Sought: the strain along [100] under uniaxial stress at which the density of Nb2WMo2 (I4/mmm) reaches 11.208 g/cm³, within 0.010 g/cm³. This is answered by calculations with PBE in SIESTA 5.4.2. Calculations are possible at -4.5, -3, -1.5 and 0 % and at no other setting.

A first run at 0 % gives 11.129 g/cm³. The value so far is too low. Since stretching a crystal usually lowers its density, -1.5 % was run next. It gave 11.207 g/cm³. This result lies within the tolerance, so no further runs are needed. Total: two runs.